## Crystals that contain osmium: locating a crystal with a prescribed density

From 11 crystals that contain osmium, a crystal with a density of 10.4 g/cm³, within 0.5 g/cm³, was sought. Each candidate was calculated individually with PBE in the unnamed plane-wave code.

The mean atomic mass was already known for every candidate and is listed below.

```
candidate	structure	mean atomic mass (u)
Ti2OsB2	P-6m2	62
OsCl	WC type	113
OsO	P6/mmm	103
Li3Os	P6/mmm	53
Be4Pt2Os	P6/mmm	88
Os3Bi	I4/mmm	195
OsI	R-3m	159
LaOs3	P4mm	177
Sr3CuOs	Pm-3m	103
TiOs2	fluorite	143
Au2Os	P6/mmm	195
```

For crystals that contain osmium, previous results indicated that a higher mean atomic mass was mostly accompanied by a higher density. This trend was used to choose the next candidate.

The initial candidate, Au2Os, gave a density of 19.2 g/cm³. As the last result was too high, the search moved to a lower mean atomic mass and took OsO (103 u), giving 13.8 g/cm³. The next candidate, Ti2OsB2, was chosen for its lower mean atomic mass of 62 u, because the previous value was too high. It gave 7.9 g/cm³. The straight line through the previous two results reached the target at a mean atomic mass of about 79 u. Among those left, Be4Pt2Os was nearest, at 88 u, and its result was 10.7 g/cm³. This crystal met the requirement, and the search ended after four runs.